Candidate search by maximum zone-centre phonon frequency without LO shift across crystals of three elements

This memo reports a search among 11 crystals of three elements for one with a maximum zone-centre phonon frequency without LO shift of 276 cm⁻¹, to within 20 cm⁻¹. Candidates are calculated one after another with MACE-MPA-0 using MACE. Below are the candidates with their mean nearest-neighbour distance, obtained in earlier calculations.

| candidate | structure | mean nearest-neighbour distance (Å) |
|---|---|---|
| Si4GeC | P3m1 | 2.1509 |
| VMoN2 | P-6m2 | 2.1239 |
| VCdO3 | I4/mcm | 2.0315 |
| Mg5SeS4 | Cm | 2.4834 |
| MgZn3S4 | P3m1 | 2.3689 |
| SnPTe3 | P2_1/c | 2.5755 |
| HfSn3Se8 | R-3m | 2.7274 |
| Sn4Se3S5 | Cm | 2.6325 |
| LaWO4 | Cmmm | 2.0635 |
| NbAlRu2 | P4/mmm | 2.6775 |
| CoW6Mo | P-6m2 | 2.7103 |

Within crystals of three elements, the mean nearest-neighbour distance and the maximum zone-centre phonon frequency without LO shift have tended to move in opposite directions: those with a larger mean nearest-neighbour distance mostly have a lower maximum zone-centre phonon frequency without LO shift. This informs the choice.

Run 1: VMoN2, with 569 cm⁻¹. Too high. Moving to a larger mean nearest-neighbour distance, the next candidate is SnPTe3 (2.5755 Å), which gives 371 cm⁻¹. Next, CoW6Mo, picked for its larger mean nearest-neighbour distance of 2.7103 Å because the last value was too high. It returns 150 cm⁻¹. A straight line through the last two results puts the target at a mean nearest-neighbour distance of about 2.6334 Å. Of the remaining candidates, Sn4Se3S5 comes nearest (2.6325 Å), and it gives 290 cm⁻¹. The crystal meets the requirement, so no further candidates are checked. Total: four runs.